The target is an effective electron mass of 0.62 mₑ, within 0.02 mₑ. The candidates are 13 crystals that contain magnesium. One candidate at a time is calculated with PBE in CP2K 2026.2. Earlier calculations provide the minimum direct gap for all candidates. The table gives them.

| candidate | structure | minimum direct gap (eV) |
|---|---|---|
| MgHf2O5 | Cmcm | 5.03 |
| CaMgC2O6 | R-3 | 5.41 |
| MgGe2O5 | Cmcm | 2.06 |
| MgO | P4_2/mnm | 2.99 |
| CaMgSO | Pmmm | 0.61 |
| Mg3Zn4CdTe8 | Pm | 1.21 |
| Rb3NaMg4F12 | Im-3m | 6.64 |
| Ba2MgS3 | P-6 | 1.50 |
| Mg2Zn3CdO6 | P3m1 | 0.50 |
| Mg2HfSiO6 | R3 | 4.90 |
| MgZrAl2O6 | R32 | 3.81 |
| MgCd3Se4 | Amm2 | 0.86 |
| MgCdSn2O6 | Cm | 1.15 |

Among crystals that contain magnesium, a larger minimum direct gap mostly goes with a larger effective electron mass. This rule comes from earlier results. It is used to pick the next candidate.

The search starts with CaMgSO. The result is 0.24 mₑ. A result that is too low calls for a larger minimum direct gap. The candidate MgO has 2.99 eV. It yields 0.33 mₑ. The result falls short. Next comes MgZrAl2O6, with a larger minimum direct gap of 3.81 eV. The calculation gives 0.62 mₑ. This is the crystal sought. The search stops after three runs.